Screening of crystals that contain aluminium for a target volume per atom

From 12 crystals that contain aluminium, a crystal with a volume per atom of 23.878 Å³, within 0.500 Å³, was sought. Each candidate was calculated individually with PET-OMat-S in UPET.

The table below lists the mean atomic mass, known in advance for each candidate.

```
candidate	structure	mean atomic mass (u)
ScAl2GaO6	Cm	26
AlGeAsSe	P4/mmm	63
AlNiAgPt	F-43m	97
Al6GaSb2As5	R3m	61
SmGd2AlN	P4/mmm	101
Al6Pt3Rh	P3m1	85
AlB2N3	Imm2	15
AlNi2Cu	Pmm2	52
Ti5Al10Ru	P4mm	38
Al3CoNi	Imm2	40
LaAlGe	I4_1md	80
GaAl3As4	Amm2	56
```

Earlier results for crystals that contain aluminium showed that those with a higher mean atomic mass mostly had a larger volume per atom. This guided the choice of candidates.

Starting with AlGeAsSe, we obtained 20.372 Å³. As the last result was too low, the search moved to a higher mean atomic mass and took LaAlGe (80 u), giving 23.669 Å³. This crystal met the requirement, and the search ended after two runs.